Question: which of 15 films with (010) faces that contain arsenic has an electron affinity of 3.132 eV, within 0.050 eV? The electron affinity is calculated for one candidate at a time with PBE0@PBE in GPAW. All structures had been relaxed with PBEsol prior to the calculations. Candidates and their band gap from prior calculations:

\begin{tabular}{lrrr}
\hline
candidate & crystal structure & film & band gap (eV) \\
\hline
Al6SbAsP4(010) & Cm & 17.9 Å & 1.8 \\
Al2In2As3P(010) & Cm & 6.2 Å & 1.6 \\
AlInAsP(010) & Pm & 6.1 Å & 1.6 \\
GaAlAs2(010) & Pmc2\_1 & 6.9 Å & 2.7 \\
Al3AsP2(010) & Imm2 & 5.9 Å & 1.4 \\
Ga5SbAs2P2(010) & Cm & 6.0 Å & 1.5 \\
Al2GaBSb2As2(010) & Cm & 10.0 Å & 1.9 \\
AlGa2AsP2(010) & Cm & 7.8 Å & 2.6 \\
Al6Sb3AsP2(010) & Cm & 18.6 Å & 1.6 \\
Al4AsP3(010) & Cm & 7.8 Å & 2.7 \\
Ga3AsP2(010) & Cm & 17.5 Å & 2.3 \\
LiAsSe2(010) & Cc & 13.5 Å & 1.7 \\
RbYCdAs2(010) & Cmc2\_1 & 22.5 Å & 1.7 \\
Al2GaIn3As3P3(010) & Cm & 18.4 Å & 2.3 \\
GaIn2AsP2(010) & Imm2 & 8.2 Å & 2.4 \\
\hline
\end{tabular}

For films with (010) faces that contain arsenic, band gap and electron affinity have mostly moved in opposite directions in earlier results: a larger band gap, a smaller electron affinity. Candidates are picked accordingly.

First run on Al3AsP2(010): 4.707 eV. The result is too high. The next candidate is GaAlAs2(010), with a larger band gap of 2.7 eV. It gives 3.166 eV. The target was 3.132 eV, and this crystal meets it. Search stopped after two runs.